The task is to find the biaxial strain in the (001) plane at which TaCu3Se2S2 (Cmm2) has a mean nearest-neighbour distance of 2.338 Å, within 0.001 Å. For this, calculations are made with PBEsol in VASP 6.6.1. For this question, the settings at which runs can be carried out are -1, 0, +1 and +2 %, and no others.

At 0 %, the first run gives 2.343 Å.

A value that is too high has been obtained. As stretching a crystal usually moves its atoms apart, the next run is made at -1 %. This run yields 2.338 Å.

The target is reached at -1 % with 2.338 Å, and no further runs are needed.